Using PBE in GPAW, I calculated the mean nearest-neighbour distance for one candidate at a time, to find which of 12 crystals that contain carbon reaches 2.264 Å within 0.030 Å. The table below lists the mean atomic mass of each candidate, which was known beforehand:

\begin{tabular}{lrr}
\hline
candidate & structure & mean atomic mass (u) \\
\hline
VC & rock salt & 31.48 \\
Hf2TaNbC4 & C2/m & 84.86 \\
NbCr2C3 & P-3m1 & 38.82 \\
NbWMoC3 & Amm2 & 68.12 \\
GeC & R-3m & 42.32 \\
SiC3O8 & P3m1 & 16.01 \\
Sn2CO6 & C222 & 38.38 \\
MgCO3 & R-3c & 16.86 \\
NbVCN & P-6m2 & 42.47 \\
LaRe2SiC & Cmcm & 110.29 \\
Si2GeC3 & P3m1 & 27.47 \\
Co3SnC & Pm-3m & 61.50 \\
\hline
\end{tabular}

To choose the next candidate, I relied on earlier results for crystals that contain carbon: those with a higher mean atomic mass mostly show a larger mean nearest-neighbour distance. The first candidate was NbVCN, for which the mean nearest-neighbour distance came out as 2.051 Å. The result being too low, the next candidate was Co3SnC, which has a higher mean atomic mass (61.50 u). It gave 2.084 Å. Since this falls short of the target, I turned to a crystal with a higher mean atomic mass, namely Hf2TaNbC4 (84.86 u), and obtained 2.263 Å. This crystal is therefore the one sought, found after three runs.